At which share of Cd replaced by Mg does the density of CdO (rock salt) reach 7.83 g/cm³, within 0.20 g/cm³? Calculations with PBE in Quantum ESPRESSO answer the question. Calculations are available only at 0, 25, 50, 75 and 100 %.

The calculation at 50 %, the first in the series, gives 5.82 g/cm³.

The result lies below the target. Since one run cannot show the direction, a second one is made at 0 %. It yields 7.81 g/cm³.

This meets the target of 7.83 g/cm³ within the tolerance, which ends the search.